Using Quantum ESPRESSO with rVV10, we go through 10 crystals with the rock-salt structure, one at a time, to find a formation energy of 0.58 eV/atom within 0.04 eV/atom.

Here is the mean nearest-neighbour distance of each candidate, as found in earlier calculations.

| candidate | mean nearest-neighbour distance (Å) |
|---|---|
| PbS | 3.0030 |
| GeS | 2.7534 |
| InN | 2.3745 |
| BN | 1.7696 |
| GeTe | 3.0488 |
| PbTe | 3.2807 |
| SiC | 2.0420 |
| InP | 2.7921 |
| InTe | 3.1572 |
| InSe | 2.9779 |

We let earlier results for crystals with the rock-salt structure guide the choice. In those, the ones with a larger mean nearest-neighbour distance mostly have a lower formation energy. We start with GeS, whose formation energy comes out as -0.38 eV/atom. With the result below the target, the next choice is BN, which has a smaller mean nearest-neighbour distance of 1.7696 Å. Its result is 0.59 eV/atom. That matches the target of 0.58 eV/atom, so this is the crystal we were looking for, found after two runs.